# How strain along [001] under uniaxial stress controls the mean nearest-neighbour distance of ThOs2Si2 (I4/mmm)

The task: find the strain along [001] under uniaxial stress at which the mean nearest-neighbour distance of ThOs2Si2 (I4/mmm) comes to 2.5651 Å, within 0.0004 Å. The runs use r2SCAN in the unnamed plane-wave code. Each run must use one of the listed settings. These are -1.5, 0, +1.5 and +3 %.

The first run, at 0 %, gives 2.5690 Å. Our value is too high. Because stretching a crystal usually moves its atoms apart, the search moves toward −1.5 %. That run gives 2.5650 Å. It meets the tolerance. In total the search took two runs. For exactly 2.5651 Å, interpolation between runs gives about −1.46 %.